The question was at which biaxial strain in the (010) plane the mean nearest-neighbour distance of MnZnTe2 (Cm) would come to 2.673 Å, with a tolerance of 0.001 Å. Calculations with PBE in VASP 6.6.1 were used to answer it. Runs were limited to -0.75, 0, +0.75 and +1.5 %, and the answer was sought among these settings only.

We started at 0 %, which gave 2.683 Å. The value at that point was too high. Since stretching a crystal usually moves its atoms apart, the next run used −0.75 %, which gave 2.673 Å. This was within the tolerance, and the search ended there.